Which of 12 crystals that contain germanium has an effective electron mass of 0.61 mₑ, within 0.02 mₑ? The effective electron mass is calculated with PBE in VASP, one candidate at a time. The calculations use structures relaxed previously with PBEsol.

Previous calculations provide the band gap for each candidate, shown in the table.

```
candidate,band gap (eV)
HfSi2GeO8 (I-4m2),1.637
Si4Ge (R3m),0.513
Li8GeO6 (P6_3cm),3.698
Si7Ge (R3m),0.525
Hf3Ge3N8 (R3),1.310
GeSnO4 (P2_1/m),1.357
Si3Ge7 (R3m),0.361
Li2CdGeS4 (Pmn2_1),2.421
Ge2PNO (Cc),2.175
Hf2GeO6 (Immm),0.899
Si3GeO8 (P3),4.699
Rb2GeSe3 (C2/m),1.479
```

Among crystals that contain germanium, a larger band gap has mostly gone with a larger effective electron mass in earlier results, and the search uses this. The first candidate is Si7Ge, with an effective electron mass of 0.27 mₑ. The result is below the target. We move to a larger band gap and take Li2CdGeS4 (2.421 eV), which gives 0.28 mₑ. Too low, so next comes a crystal with a larger band gap: Si3GeO8, at 4.699 eV. It gives 0.62 mₑ. That is the crystal sought. Search complete after three runs.